Which of 10 crystals that contain cadmium has a Debye temperature of 190 K, within 3 K? Candidates are calculated one by one, using PET-OMat-S in UPET.

The following table gives the known mean atomic mass for every candidate.

```
candidate          mean atomic mass (u)
CdSnAs2 (I-42d)                    95.2
CdSnAsP (Cc)                       84.3
Cd5Se4S (Imm2)                     91.0
Al2CdSe4 (spinel)                  68.9
CdSn3S4 (Pm-3m)                    74.6
CdNi4Ge (P-6m2)                    70.0
CdBi2O6 (P-31m)                    69.6
Cd5Te2S3 (R3m)                     91.3
Mg3ZnCd2Te6 (Cm)                   94.1
LiLaCdAs2 (Pmmm)                   81.6
```

Past results for crystals that contain cadmium suggest that a higher mean atomic mass mostly means a lower Debye temperature, and this is used to guide the search.

1. First candidate: Cd5Te2S3, giving a Debye temperature of 182 K.
2. The value falls short of the target. We therefore moved to Cd5Se4S, whose mean atomic mass is lower at 91.0 u, and obtained 189 K.

The result lies within tolerance of the target of 190 K, so the search closes with this crystal.